For SbAsI3Cl3 (single layer), the share of Cl replaced by Br giving a band gap of 3.032 eV within 0.010 eV is sought through r2SCAN calculations in VASP. The accessible settings are limited to 0, 33.3, 50, 83.3 and 100 %.

The first run, at 50 %, gives 3.132 eV. The value exceeds the target. Since a single run gives no direction, we try 33.3 % next, obtaining 3.160 eV. Reversing direction, we run at 83.3 % and obtain 3.060 eV. From a straight line through the two latest results, the target lies near 97 %. We use 100 %, the closest setting, and obtain 3.029 eV. This lies within the tolerance of the target, so the search ends after four runs.